Among crystals that contain oxygen, a crystal with the wanted density

Goal: find, among 11 crystals that contain oxygen, a crystal whose density is 4.67 g/cm³ give or take 0.20 g/cm³. Method: r2SCAN+rVV10, code: unnamed code, one crystal per run.

Each candidate's mean atomic mass is known in advance and given below.

| candidate | structure | mean atomic mass (u) |
|---|---|---|
| La2Si2O7 | Fd-3m | 41 |
| ZrSi3O8 | P3m1 | 25 |
| SrLuFe2O5 | P4/mmm | 50 |
| SnPbO2 | P4mm | 89 |
| MgSiO3 | R3c | 20 |
| ZnPb3O4 | P4/mmm | 94 |
| Nb2O5 | Cmmm | 38 |
| LuVO4 | I4_1/amd | 48 |
| BaO2 | I4/mmm | 56 |
| CaCo2O4 | Cmcm | 32 |
| TaO | Pm-3m | 98 |

Earlier results for crystals that contain oxygen show that those with a higher mean atomic mass mostly have a higher density. We use this to guide the choice among the candidates. First up is SrLuFe2O5, with a result of 7.06 g/cm³. Too high. The next candidate is ZrSi3O8, with a lower mean atomic mass of 25 u, and it gives 2.13 g/cm³. From the two latest results, a straight line gives a mean atomic mass of roughly 38 u. Among those left, Nb2O5 is nearest with 38 u, and its result is 4.59 g/cm³. Nb2O5 gives 4.59 g/cm³, within tolerance. We needed three runs to find it.